# A crystal with the wanted band gap among crystals that contain selenium

This entry follows a search through 9 crystals that contain selenium for a band gap of 1.203 eV, within 0.020 eV. Each candidate is calculated in turn with PBE+D2, using ABINIT. These calculations start from structures that were relaxed with rev-vdW-DF2 beforehand. The table below gives the known mean atomic mass of each candidate.

\begin{tabular}{lrr}
\hline
candidate & structure & mean atomic mass (u) \\
\hline
Ge5Sn3TeSe7 & Pm & 87 \\
MoTeSe & P6\_3mc & 101 \\
MoTeSe & P-6m2 & 101 \\
Ge2SeS & Pmc2\_1 & 64 \\
Zn2GeSe3 & P3m1 & 73 \\
GeSe & Pnma & 76 \\
SiSnSe2F2 & Pmn2\_1 & 57 \\
Sn2SeS & Pmc2\_1 & 87 \\
GeSe & rock salt & 76 \\
\hline
\end{tabular}

In earlier results for crystals that contain selenium, the ones with a higher mean atomic mass have mostly had a smaller band gap. We use this to pick the next candidate.

We start with Zn2GeSe3, which gives 0.894 eV. That is too low, so next comes a crystal with a lower mean atomic mass: SiSnSe2F2, at 57 u. It gives 1.202 eV. This crystal is the one we were after, and the search ends.